### Setting the biaxial strain in the (100) plane to get the target volume per atom for Zr3Ti4N7 (Immm)

To see where the volume per atom of Zr3Ti4N7 (Immm) comes to 10.683 Å³ within 0.030 Å³, I varied the biaxial strain in the (100) plane and calculated each case with PBE in VASP. Any run I do has to be at one of -3, -2, -1 and 0 %, as no other settings are possible.

The first calculation was at 0 %. It came out at 10.763 Å³. The value so far was too high. Since stretching a crystal usually gives it more volume, I knew which side to go to, and the next run at -1 % gave 10.615 Å³. I ended without a setting that works. -1 % and 0 % are adjacent settings whose results bracket 10.683 Å³, yet both miss the tolerance. -1 % comes closest at 10.615 Å³, and interpolating linearly puts the target near -0.5 %.